# Searching crystals that contain boron for a wanted basal-plane phonon-limited electron mobility at 300 K

We have 15 crystals that contain boron. We want one with a basal-plane phonon-limited electron mobility at 300 K of 309 cm²/(V s), give or take 40 cm²/(V s). Each candidate is calculated separately with PBEsol in Quantum ESPRESSO 7.5. The mobility also draws on other calculations: HSE06 bands from VASP, and GGA electron–phonon couplings from Quantum ESPRESSO. Earlier calculations already give the effective electron mass for each candidate. The table shows them.

| candidate | electron mass (mₑ) |
|---|---|
| AlBSbP (P3m1) | 0.27 |
| Al2InBN4 (P-42m) | 0.27 |
| AlB2PN2 (P3m1) | 0.40 |
| AlBN2 (P3m1) | 0.49 |
| B3PN2 (I-4m2) | 0.41 |
| AlBP2 (R3m) | 0.32 |
| Al2GaBN4 (I-42m) | 0.38 |
| BN (wurtzite) | 0.41 |
| AlBPN (P3m1) | 0.42 |
| GaBP2 (R3m) | 0.31 |
| BPS4 (I-4) | 2.05 |
| AlGa2BN4 (P-42m) | 0.29 |
| AlBN2 (R3m) | 0.42 |
| B2PN (I-42d) | 0.33 |
| BPSe4 (I-4) | 0.84 |

Here is a rule of thumb for crystals that contain boron. When the effective electron mass is larger, the basal-plane phonon-limited electron mobility at 300 K is mostly lower. Earlier results support this, and we use it to choose. We calculate BN first and get 2263 cm²/(V s). The result is too high, so the next effective electron mass should be larger. BPSe4 has 0.84 mₑ. It gives 62 cm²/(V s). The result is too low, so the next effective electron mass should be smaller. AlBN2 (P3m1) has 0.49 mₑ. It gives 97 cm²/(V s). Too low. We move to AlBPN, whose effective electron mass is smaller at 0.42 mₑ. That gives 285 cm²/(V s). That result falls inside the tolerance. The search ends here with this crystal, after four runs.